Picking a crystal by its effective electron mass from crystals that contain thorium

Here the search runs over crystals, not settings: 9 crystals that contain thorium, each calculated in turn with PBEsol in the unnamed code, until one has an effective electron mass of 0.98 mₑ within 0.04 mₑ. Here is the minimum direct gap of each candidate, as found in earlier calculations.

| candidate | minimum direct gap (eV) |
|---|---|
| ThTi2O6 (C2/c) | 3.4 |
| ThKCuS3 (Cmcm) | 1.9 |
| ThGeO4 (I4_1/a) | 4.1 |
| Th2TeN2 (I4/mmm) | 1.5 |
| ThCuAgS3 (Cmcm) | 1.7 |
| ThNaCuS3 (Cmcm) | 1.9 |
| ThCdSe3 (Cmcm) | 0.8 |
| ThRbCuS3 (Cmcm) | 2.0 |
| ThZnSe3 (Cmcm) | 0.7 |

For crystals that contain thorium, earlier results suggest that the effective electron mass is mostly larger when the minimum direct gap is larger. We let this guide the search.

We start with ThCdSe3. Its effective electron mass comes out as 0.20 mₑ. That is too low, so the next crystal should have a larger minimum direct gap: ThKCuS3, with 1.9 eV. It gives 0.96 mₑ. This crystal meets the target within the tolerance, and the search ends after two runs.